A volume per atom of 16.76 Å³, within 0.60 Å³, is sought among 9 crystals that contain indium. For this purpose, the candidates are calculated individually with VASP 6.6.1 at the PBEsol level. The candidates are listed below together with their mean atomic masses, which are known in advance.

```
candidate,structure,mean atomic mass (u)
In2AgAuS4,I-4,82.8
GaInCu2S4,I-42m,55.0
AlGa2InP4,C2,50.6
GaIn4Sb2As3,Cm,99.7
AlInBN3,Cm,32.4
In4BiP3,I-42m,95.1
Cs2TiInH6,Fm-3m,43.5
Al2InAs3,I-4m2,65.6
Y2AlInO6,R3,41.6
```

For crystals that contain indium, a higher mean atomic mass has been found in earlier results to go mostly with a larger volume per atom, and the selection was guided accordingly. Starting with AlGa2InP4, a value of 21.38 Å³ is obtained. With the result above the target, AlInBN3 is selected next for its lower mean atomic mass of 32.4 u. This yields 10.07 Å³. A straight line through the last two results places the target at a mean atomic mass of about 43.2 u. Of the remaining candidates, Cs2TiInH6 (43.5 u) comes closest and gives 17.16 Å³. This is within the tolerance of the target, 16.76 Å³, and this crystal is therefore identified as the one sought. The search ended after three runs.